The band gap of crystals that contain selenium and the search for a set value

Which of 9 crystals that contain selenium has a band gap of 1.22 eV, within 0.04 eV? We calculate the band gap with sX-LDA in VASP, one candidate at a time.

From earlier calculations, the volume per atom of each candidate is known:

```json
[
  {"candidate": "Al2TeSe", "structure": "P3m1", "volume per atom (Å³)": 26.9},
  {"candidate": "TlCd2AgSe4", "structure": "I-42m", "volume per atom (Å³)": 28.1},
  {"candidate": "Ga2TeSe", "structure": "P3m1", "volume per atom (Å³)": 26.7},
  {"candidate": "ZnCd2HgSe4", "structure": "Cm", "volume per atom (Å³)": 26.7},
  {"candidate": "In2TeSe", "structure": "P3m1", "volume per atom (Å³)": 31.6},
  {"candidate": "ZnCdSe2", "structure": "Cm", "volume per atom (Å³)": 25.2},
  {"candidate": "HgCdSe2", "structure": "Cm", "volume per atom (Å³)": 28.3},
  {"candidate": "InCd2AgSe4", "structure": "I-42m", "volume per atom (Å³)": 27.6},
  {"candidate": "Y2Se3", "structure": "P-3m1", "volume per atom (Å³)": 25.5}
]
```

We use a trend from earlier results. In crystals that contain selenium, the band gap is mostly smaller when the volume per atom is larger.

1. We calculate Y2Se3 first. It gives 1.52 eV.
2. Above the target. Next candidate: Al2TeSe, with a larger volume per atom of 26.9 Å³. Result: 1.24 eV.

So the search ends with this crystal, close enough to 1.22 eV.